## Target density for AlNiCu (P3m1): a search over biaxial strain in the (10-10) plane

At which biaxial strain in the (10-10) plane does the density of AlNiCu (P3m1) reach 6.36 g/cm³, within 0.01 g/cm³? I answer this with PBE calculations in SIESTA. Available settings: 0, +1.2, +2.4 and +3.6 %. Calculations at other settings are not possible.

Starting at 0 %, I get 6.60 g/cm³. So far the result is too high. Because stretching a crystal usually lowers its density, the next run used +2.4 %. It gives 6.43 g/cm³. Drawing a straight line through the last two results puts the target near +3.4 %. At +3.6 %, the nearest setting, I obtain 6.36 g/cm³. It matches the target of 6.36 g/cm³ within the tolerance. Search complete.